Using GPAW with r2SCAN, we calculate the formation energy of 9 crystals of space group Pm, one at a time, until one reaches -0.568 eV/atom within 0.010 eV/atom. For each candidate, the volume per atom is already known from earlier calculations:

\begin{tabular}{lr}
\hline
candidate & volume per atom (Å³) \\
\hline
HfTiMo2Si4 & 14.95 \\
Ti5Pt3Si8 & 14.75 \\
In4Sb2AsP & 30.85 \\
ZnCd2HgTe4 & 33.37 \\
TiTaNbC3 & 10.86 \\
Si5GeSn2 & 23.82 \\
NiPt3Si3Ge & 14.72 \\
HfNi2PtSi4 & 14.49 \\
In4AsP3 & 26.30 \\
\hline
\end{tabular}

For crystals of space group Pm, earlier results suggest that the formation energy is mostly higher where the volume per atom is larger, and the search follows this trend.

Our first calculation, for In4AsP3, yields -0.379 eV/atom. To bring the value down, the search moves to a smaller volume per atom and takes Si5GeSn2 (23.82 Å³), which gives 0.144 eV/atom. The result for Si5GeSn2 breaks the rule of thumb, a reminder that the volume per atom is not the only factor. The search continues. To bring the value down, the search moves to a smaller volume per atom and takes TiTaNbC3 (10.86 Å³), which gives -0.865 eV/atom. Fitting a straight line to the last two results gives a volume per atom near 14.67 Å³. Running NiPt3Si3Ge, at 14.72 Å³, yields -0.565 eV/atom. This crystal fits the search, and no further candidates need to be checked.